Calculations with r2SCAN in Quantum ESPRESSO 7.5 are used to find the pressure at which SiH5CBrN2Cl2 (Pmm2) has a minimum direct gap of 1.47 eV, to within 0.02 eV. Before these calculations, the structures were relaxed with a different method, rev-vdW-DF2. At settings other than 0, 0.5, 1, 1.5 and 2 GPa, no runs could be done.

We start at 1 GPa, which gives 1.25 eV. This is too low, and one run does not show which way to go, so a second run is made at 1.5 GPa. It gives 1.16 eV. The last two runs give a linear estimate of about -0.22 GPa. The nearest setting to this is 0 GPa, where the result is 1.47 eV. This result, 1.47 eV at 0 GPa, lies close enough to 1.47 eV, and the search stops here.